ZrGeO4 (Cmmm): lattice parameter b controlled by pressure

For ZrGeO4 (Cmmm), the pressure is sought at which the lattice parameter b equals 6.611 Å within 0.003 Å. All runs use PBEsol in VASP 6.6.1. Calculations are available only at the following settings: 0, 1.5, 3, 4.5 and 6 GPa.

The first run, at 0 GPa, gives 6.678 Å. At this point the value is too high. From physics, pressure usually shortens the lattice parameters, so 3 GPa comes next, with a result of 6.643 Å.

A straight line through the last two runs reaches the target at about 5.7 GPa. The nearest available setting is 6 GPa, which gives 6.609 Å. The search is complete after three runs, since the result lies within the tolerance.